### Screening of films with (010) faces that contain antimony with respect to work function

Which of 13 films with (010) faces that contain antimony has a work function of 4.057 eV, within 0.020 eV, was determined by calculating the work function of the candidates one by one with PBEsol in VASP. For each candidate, the mean nearest-neighbour distance obtained in earlier calculations is summarized in the table below.

```
candidate	crystal structure	film	mean nearest-neighbour distance (Å)
Al2GaSb3(010)	Cm	6.5 Å	2.66
AuPdSn4Sb4(010)	–	12 Å, Sb at the surface	2.78
Bi3SbTe4Se2(010)	Cm	6.4 Å	2.77
InPt4Sb(010)	C2/m	4.0 Å	2.54
RuSb2(010)	Pnnm	13.3 Å	2.58
ReSb4(010)	P-1	19.4 Å	2.63
ScNbGa2Sb2(010)	Amm2	7.9 Å	2.77
BiSbTe4(010)	C2/m	6.9 Å	2.92
Ga3SbAs2(010)	Imm2	6.2 Å	2.49
GeSnSb2Te5(010)	Cm	9.1 Å	2.86
GaAlSb2(010)	Cm	11.0 Å	2.79
CaSb2(010)	Cmcm	6.4 Å	3.07
Al2Ga3Sb4As(010)	Cm	6.4 Å	2.58
```

The choice of the next candidate was based on earlier results for films with (010) faces that contain antimony, according to which a larger mean nearest-neighbour distance is mostly accompanied by a smaller work function.

A value of 4.295 eV was obtained for the first candidate, AuPdSn4Sb4(010). Since the value exceeded the target, BiSbTe4(010), with a larger mean nearest-neighbour distance of 2.92 Å, was calculated next, yielding 4.679 eV. The value for BiSbTe4(010) runs against the assumed trend and lies further from the target, which shows that more than the mean nearest-neighbour distance is involved. Further candidates were considered. As the value was too high, CaSb2(010) was taken next because of its larger mean nearest-neighbour distance of 3.07 Å. A value of 4.052 eV was obtained. This crystal is therefore the one that was sought, and the search was ended.